# Hunting for a particular formation energy among crystals of three elements

We look for a crystal with a formation energy of -2.83 eV/atom, within 0.09 eV/atom, among 11 crystals of three elements, calculating one candidate after another with MACE-MPA-0 in MACE 0.3.16. Here are the candidates alongside their mean nearest-neighbour distance, as found in earlier calculations.

\begin{tabular}{lrr}
\hline
candidate & structure & mean nearest-neighbour distance (Å) \\
\hline
FeCo2Pd & P2\_1/m & 2.505 \\
Al2NiCu & Heusler & 2.529 \\
TaCoRu2 & P4/mmm & 2.699 \\
VNiPt & Imm2 & 2.612 \\
Al2RhRu & P4/mmm & 2.588 \\
BaSbO3 & C2/m & 2.215 \\
NiPt6Si & P4/mmm & 2.736 \\
ScZrAl & P3m1 & 2.873 \\
Al3InAg2 & Fmm2 & 2.767 \\
SrBe3O4 & P-62c & 1.710 \\
WMo3N4 & Fmm2 & 2.169 \\
\hline
\end{tabular}

Earlier results for crystals of three elements show that those with a larger mean nearest-neighbour distance mostly have a higher formation energy as well, which helps to guide the choice. The first candidate is Al3InAg2, with a formation energy of 0.06 eV/atom. That is too high, so the next candidate should have a smaller mean nearest-neighbour distance: SrBe3O4, with 1.710 Å. It gives -2.89 eV/atom. This is the crystal being sought, so the search ends here.